**On the biaxial strain in the (001) plane required for a specified density in TiAs (rock salt)**

Calculations with r2SCAN in VASP are used to find the biaxial strain in the (001) plane at which the density of TiAs (rock salt) matches 6.189 g/cm³, with a tolerance of 0.020 g/cm³. Runs were possible at -4.5, -3, -1.5 and 0 % only, and the discussion below is confined to these settings.

A first run is made at 0 %, yielding 5.884 g/cm³. At −3 %, the calculation gives 6.199 g/cm³. This setting was selected because the preceding value was too low and because stretching a crystal usually lowers its density.

With this result, the target of 6.189 g/cm³ is met within the tolerance, and the search concludes after two runs. An interpolation between the runs places the exact value of 6.189 g/cm³ at approximately −2.90 %.